# Screening crystals that contain gallium for a target formation energy

This study searches among 8 crystals that contain gallium for one with a formation energy of −1.501 eV/atom, to within 0.080 eV/atom, calculating candidates one by one with MACE-MPA-0+D3(BJ) in MACE.

Previous calculations supply the mean nearest-neighbour distance of all candidates, as shown in the table below.

| candidate | mean nearest-neighbour distance (Å) |
|---|---|
| GaP3O9 (Cc) | 1.554 |
| AlGaInP3 (C222_1) | 2.403 |
| GaInSe2 (P3m1) | 2.573 |
| Ga7InSe8 (P3m1) | 2.480 |
| Sc3AlGaN5 (I4mm) | 2.133 |
| GaInSeS (R3m) | 2.510 |
| Sc2GaInO6 (Cm) | 1.953 |
| Ga4SbAsP2 (R3m) | 2.403 |

Among crystals that contain gallium, a larger mean nearest-neighbour distance has mostly gone together with a higher formation energy in earlier results, and the search uses this as a guide.

1. We begin with Ga4SbAsP2, for which the calculation gives −0.266 eV/atom.
2. To bring the value down toward the target, we move to a smaller mean nearest-neighbour distance with Sc2GaInO6, whose mean nearest-neighbour distance is 1.953 Å. Its result is −2.783 eV/atom.
3. Joining the last two results with a straight line points to a mean nearest-neighbour distance of about 2.182 Å. Among those still untried, Sc3AlGaN5 (2.133 Å) is nearest, and its result is −1.470 eV/atom.

That value is close enough to the target of −1.501 eV/atom, so this crystal is the one sought.